The density of CuAgS (P4/nmm) should reach 8.086 g/cm³ within 0.040 g/cm³. The pressure is varied to find the point. Method: PBEsol, program: VASP. The choice is limited to 0, 4, 8 and 12 GPa. Runs at other settings are not possible.

At 8 GPa, the first calculation gives 7.877 g/cm³. Current value: too low. Since pressure raises the density, the search moves toward 12 GPa. The run at 12 GPa gives 8.089 g/cm³. This lies within the tolerance. The search ends. Interpolation between the runs puts exactly 8.086 g/cm³ at about 11.94 GPa.